# Which of the point defects in crystals that contain nitrogen has the wanted change in volume per atom

Aim: among 11 point defects in crystals that contain nitrogen, find one with a change in volume per atom of 0.41 %, within 0.05 %. Candidates are calculated one by one with PET-MAD-S 1.6+D3(BJ) in UPET.

Values of distance to the site's neighbours for the candidates come from earlier calculations and are given below.

<table>
<tr><th>candidate</th><th>crystal structure</th><th>defect</th><th>mean distance to neighbours (Å)</th></tr>
<tr><td>Al2In2AsN3</td><td>Pm</td><td>8.33% O</td><td>1.8167</td></tr>
<tr><td>GaIn3N4</td><td>Cm</td><td>Cd-doped, +1.2% biaxial strain in the (001) plane, cell of 32 atoms</td><td>2.2418</td></tr>
<tr><td>Ga2In2AsPN2</td><td>Pm</td><td>O-doped, cell of 24 atoms</td><td>1.9609</td></tr>
<tr><td>Al2InN3</td><td>Cmc2_1</td><td>Ge-doped, cell of 24 atoms</td><td>1.8957</td></tr>
<tr><td>Ga3InN4</td><td>P3m1</td><td>6.25% O</td><td>2.1069</td></tr>
<tr><td>Sc3AlN4</td><td>R-3m</td><td>Pb-doped, cell of 32 atoms</td><td>2.2878</td></tr>
<tr><td>Ga3AlN4</td><td>Cm</td><td>8.33% Zn</td><td>1.9880</td></tr>
<tr><td>Ge3N4</td><td>P6_3/m</td><td>3.12% O</td><td>1.9095</td></tr>
<tr><td>HfIN</td><td>R-3m</td><td>Y-doped, cell of 24 atoms</td><td>2.3272</td></tr>
<tr><td>Sc2InN3</td><td>Immm</td><td>10% Zr</td><td>2.2339</td></tr>
<tr><td>InN</td><td>zinc blende</td><td>C-doped, cell of 32 atoms</td><td>2.1532</td></tr>
</table>

Earlier results for point defects in crystals that contain nitrogen show that those with a larger distance to the site's neighbours mostly have a larger change in volume per atom. This guides the choice here, though the rule is drawn from point defects in crystals that contain nitrogen only.

First candidate: C-doped InN. It gives 0.59 %.

Too high. The next candidate should have a smaller distance to the site's neighbours, so Ga3InN4 with 6.25% O (2.1069 Å) is tried. It gives 0.54 %.

Joining the last two points with a straight line gives a distance to the site's neighbours near 1.9865 Å. Ga3AlN4 with 8.33% Zn, with 1.9880 Å, is nearest among the rest and gives 0.42 %.

That result meets the target of 0.41 %, and the search stops after three runs.